**A search over biaxial strain in the (100) plane for a given volume per atom in AgMo (Cmmm)**

For AgMo (Cmmm), we look for the biaxial strain in the (100) plane that brings the volume per atom to 16.346 Å³, allowing a tolerance of 0.005 Å³. Each run is a calculation with PBE in GPAW 26.7.0. We should keep in mind that runs can only be made at the following settings: -2.4, -1.6, -0.8 and 0 %.

The first calculation is done at -2.4 %. It gives 16.311 Å³. The value so far is too low. Since stretching a crystal usually gives it more volume, the next setting should lie on the side this indicates, and so we take -0.8 %, which gives 16.378 Å³. If we draw a straight line through the last two points, it meets the target near -1.56 %. We take -1.6 %, the closest setting we have, and obtain 16.343 Å³. With this the target of 16.346 Å³ is reached within the tolerance, and the search ends after three runs.